Calculations with MACE-MPA-0, performed in MACE for one candidate at a time, are used to find which of 13 crystals that contain zirconium has a density of 3.447 g/cm³ to within 0.200 g/cm³.

As a basis for the selection, the table lists the previously known mean atomic mass of each candidate.

```
candidate    structure  mean atomic mass (u)
ZrHfTi2N4         Pmmm                 52.68
ZrP2              Pnma                 51.06
ZrPt3Si2Ge2         Pm                109.74
BaSrZrHfO6        P4mm                 59.07
PbZrO3            Imma                 69.28
Zr2HfPb3Se9       P3m1                112.89
Zr3GaMo3Sn          R3                 93.74
ZrHfN           Pmn2_1                 94.57
SrZr2PbO6         Pmm2                 57.33
ZrTe           WC type                109.41
Zr2HfGeS8         C222                 57.50
BaZrAl4Si4        P2/m                 44.88
ZrHf2TiO8        I-42m                 52.01
```

In earlier results for crystals that contain zirconium, the crystals with a higher mean atomic mass mostly also have a higher density. The search makes use of this.

The first calculation, for Zr2HfGeS8, gives 3.920 g/cm³.

This is too high, so a crystal with a lower mean atomic mass is taken next. The choice is ZrHf2TiO8, with a mean atomic mass of 52.01 u, and it gives 7.695 g/cm³.

Against the expected tendency, ZrHf2TiO8 gives a value further from the target. This shows that the mean atomic mass alone does not determine the outcome, and the search proceeds. As the result exceeds the target, the next candidate should have a lower mean atomic mass. BaZrAl4Si4, at 44.88 u, is chosen and yields 3.570 g/cm³.

This crystal therefore meets the target of 3.447 g/cm³, and the search concludes after three runs.